Target: a volume per atom of 10.6 Å³, within 0.4 Å³. Candidates: 10 crystals that contain yttrium. Each is calculated in turn with r2SCAN in VASP. Candidates and their known mean atomic mass:

| candidate | structure | mean atomic mass (u) |
|---|---|---|
| YAlIn2N4 | I-42m | 50.2 |
| Y2Mg3Sb4 | P-43m | 82.0 |
| YScAl4N6 | Pm | 27.2 |
| YGaO3 | C2/m | 41.3 |
| YSc2In2N5 | Immm | 47.8 |
| YCu | Pnma | 76.2 |
| LiYTi2O6 | Pmn2_1 | 28.8 |
| LaYIn2O6 | P4/mmm | 55.3 |
| YAlInN3 | P3m1 | 45.5 |
| YScAl2As4 | I4/mmm | 60.9 |

Earlier results for crystals that contain yttrium show that a higher mean atomic mass mostly goes with a larger volume per atom. This guides the choice. The search starts with YCu. The result is 21.5 Å³. That is too high. So the next candidate has a lower mean atomic mass: YSc2In2N5, with 47.8 u. It gives 12.6 Å³. The last two results, joined by a straight line, point to a mean atomic mass of about 41.4 u. YGaO3, at 41.3 u, is the closest left. It gives 12.5 Å³. The result is above the target. LiYTi2O6 has a lower mean atomic mass (28.8 u) and is tried next. It gives 10.8 Å³. This is the one that was looked for, with the target of 10.6 Å³ met.